This study seeks the biaxial strain in the (010) plane that brings the effective hole mass of Li2CdSnS4 (Pmn2_1) to 0.695 mₑ, within 0.007 mₑ, by means of PBE calculations with GPAW. The set of settings at which runs were possible comprises -1.5, 0, +1.5 and +3 % and no others.

At 0 %, the first result is 0.796 mₑ. The result exceeds the target. As the direction of the dependence is not yet known, a further run at -1.5 % is performed, yielding 0.801 mₑ. The last step went in the wrong direction, so the next run is made on the other side, at +1.5 %. It gives 0.698 mₑ. The value thus meets the target of 0.695 mₑ within the stated tolerance, and the search ends here after three runs.